The question is which of 14 crystals that contain titanium has a formation energy of −1.83 eV/atom, within 0.08 eV/atom. The formation energy is calculated with HSE06 in the unnamed code, for one candidate at a time.

For each candidate, the volume per atom is already known from earlier calculations. The following table gives these values.

```
candidate           volume per atom (Å³)
ZrTi5O6 (P-62m)                   10.460
Ti5Ni3 (P4/mmm)                   14.229
TiTaNb2C4 (P3m1)                  12.567
TiAu4Pt4 (Cm)                     16.123
TiMoN (Imma)                      11.757
ZrTiNbN3 (Imm2)                   10.606
Ti2TaW5 (I4/mmm)                  16.017
Ti2Pd3MoGe3 (Amm2)                15.283
Ti2Mo2SiGe (P4mm)                 15.485
Hf5TiTe6 (P-62m)                  22.854
HfTi2N (Cmmm)                     14.756
Ti3Ag5 (Amm2)                     17.420
Ti2W (Cmcm)                       16.433
Ti7TaC4 (R3m)                     13.259
```

For crystals that contain titanium, a larger volume per atom mostly goes with a higher formation energy. The search uses this as a guide. First, Ti2W is calculated. The result is 0.16 eV/atom. This lies above the target. A crystal with a smaller volume per atom is tried next: ZrTi5O6, at 10.460 Å³. The result is −2.68 eV/atom. By a linear estimate, the target needs a volume per atom of about 12.248 Å³. Among the remaining crystals, TiTaNb2C4 is closest (12.567 Å³). It gives −0.24 eV/atom. A straight line through the last two results puts the target at a volume per atom of about 11.194 Å³. Of the candidates left, TiMoN comes nearest, at 11.757 Å³. It gives −0.85 eV/atom. This is too high. So the next candidate should have a smaller volume per atom. It is ZrTiNbN3, with a volume per atom of 10.606 Å³. It gives −1.55 eV/atom. The wanted volume per atom lies between 10.460 Å³ and 10.606 Å³, judging by the results and the rule that guided the search. No untried candidate falls in this range. The search therefore ends here, after five runs. The closest value was −1.55 eV/atom, for ZrTiNbN3.